## Choosing the thickness of a film with (110) faces to tune the electron affinity of AlN (zinc blende)

Using GPAW and PBE, we sought the thickness of a film with (110) faces at which the electron affinity of AlN (zinc blende) comes to 3.5 eV, with a tolerance of 0.1 eV. Structures were relaxed beforehand with r2SCAN. The calculations are limited to 4.7, 6.2, 7.8 and 9.3 Å.

First result: 2.9 eV, at 9.3 Å.

With the first run at an extreme setting and its value too low, the search can only continue to one side. 6.2 Å gives 3.1 eV.

Continuing in the same direction to 4.7 Å gives 3.5 eV, since the last step was not enough.

That is within tolerance, so no further run is needed. The search took three runs.